# Matching a required Young's modulus within a set of crystals that contain tellurium

This record covers a search among 14 crystals that contain tellurium for a Young's modulus of 33.5 GPa within 3.0 GPa. The Young's modulus of each candidate was calculated individually, using PBE in VASP 6.6.1.

The table below records the volume per atom of each candidate, as obtained in earlier calculations.

| candidate | structure | volume per atom (Å³) |
|---|---|---|
| Cd4HgTe5 | Imm2 | 36.380 |
| Zn4TeS3 | Cm | 22.385 |
| Pb2TeSe | R-3m | 32.446 |
| Y2Te2S | P-6m2 | 34.181 |
| TeO2 | rutile | 14.806 |
| ZnTe | P6_422 | 26.667 |
| Al2CdTe4 | spinel | 30.084 |
| MgZn2CdTe2Se2 | Cmm2 | 29.009 |
| ZnBe3TeSe2S | Cm | 19.385 |
| K6ZnTe4 | P6_3mc | 40.241 |
| Cd5Te2SeS2 | I-4m2 | 30.638 |
| Mg2ZnCdTe2Se2 | Cmm2 | 30.032 |
| TlSbTe2 | R-3m | 34.787 |
| Y2Te2O | P-6m2 | 27.919 |

For crystals that contain tellurium, earlier results indicated that the Young's modulus was mostly lower where the volume per atom was larger. The search made use of this. The search started with Y2Te2O, which gave 56.4 GPa. To bring the value down, a larger volume per atom was needed. Pb2TeSe, at 32.446 Å³, was calculated and returned 63.4 GPa. With Pb2TeSe, the value moved away from the target even though the volume per atom suggested otherwise. The search continued with this in mind. With the result too high, the search moved to a larger volume per atom: K6ZnTe4 (40.241 Å³), which gave 19.6 GPa. A straight-line estimate through the two latest results pointed to a volume per atom near 37.767 Å³. Among the candidates left, Cd4HgTe5 (36.380 Å³) was closest. Its result was 35.0 GPa. This crystal matched the requirement, and the search ended after four runs.